## Search over biaxial strain in its plane for a specified maximum zone-centre phonon frequency without LO shift of WMoS4 (single layer)

The aim is to establish, by PBE calculations in GPAW, the biaxial strain in its plane at which the maximum zone-centre phonon frequency without LO shift of WMoS4 (single layer) equals 436.8 cm⁻¹ to within 0.8 cm⁻¹. The settings that can be calculated are -1, 0, +1 and +2 %. Values in between cannot be run.

The initial run was made at 0 % and gave 447.3 cm⁻¹. That is too high. To establish the direction, a second run at −1 % was made, giving 452.1 cm⁻¹. A straight line through the last two runs reaches the target at about +2.2 %. The nearest available setting is +2 %, which gives 436.7 cm⁻¹. That lies within tolerance, and no further runs are needed.